The question is which strain along [110] under uniaxial stress gives TiAl3 (I4/mmm) a volume per atom of 15.14 Å³, to within 0.02 Å³, and it is answered by LDA calculations in GPAW. Here the available settings are -2.4, -1.6, -0.8 and 0 %, and results exist for no others.

At 0 %, the first run gives a value of 15.18 Å³. The result up to now is too high. It is known that stretching a crystal usually gives it more volume, so the setting should be changed in that sense, and we therefore try -1.6 %, obtaining 14.99 Å³. With the target between the values at -1.6 % and 0 %, a run at -0.8 % in between is the natural next step. It yields 15.08 Å³. The target of 15.14 Å³ lies between the results for -0.8 % and 0 %, which are neighbouring settings, yet neither result is within the tolerance. The closer of the two is 0 %, with 15.18 Å³, and a straight line between the two results reaches the target at about -0.32 %.